**The longitudinal speed of sound as a selection criterion for crystals that contain chlorine**

Target: a longitudinal speed of sound of 4.171 km/s, within 0.100 km/s, among 12 crystals that contain chlorine. Method: SevenNet-l3i5 in SevenNet, one candidate per run.

For every candidate, the mean atomic mass is known in advance:

```
candidate   structure  mean atomic mass (u)
Al2Cl3F3         Fmmm                 27.16
Rb6Br5Cl         C2/m                 78.98
Li5Br4Cl       I4/mmm                 38.98
CdPtCl6           R-3                 65.02
Na2HCl           R-3m                 20.61
CsRbSnCl6       F-43m                 61.09
CsRbTiCl6       F-43m                 53.22
KCuCl2         P4/mmm                 43.39
K3TlCl4         Pm-3m                 57.93
Ba3SrCl4F4       I4mm                 59.78
BaSr3Cl4F4       I4mm                 51.50
CsRbClF          P4mm                 68.21
```

Earlier results for crystals that contain chlorine show that those with a higher mean atomic mass mostly have a lower longitudinal speed of sound. This guides the choice of the next candidate. The first run is for CsRbClF and gives 2.337 km/s. The value is too low. We move to a lower mean atomic mass and take BaSr3Cl4F4 (51.50 u), which gives 4.208 km/s. That is within the tolerance, so this is the crystal the search was meant to find.